Calculations with revTPSS in VASP are used to find out which biaxial strain in the (110) plane brings the volume per atom of GaNi (CsCl type) to 11.48 Å³, to within 0.02 Å³. No settings other than -3, -2, -1 and 0 % can be used in the calculations.

The value at 0 %, the first setting tried, is 11.76 Å³.

At this stage the value is too high. Since stretching a crystal usually gives it more volume, the search moved to −2 %, and the calculation there gave 11.49 Å³. This meets the target: at −2 %, the value is 11.49 Å³, after two runs in total.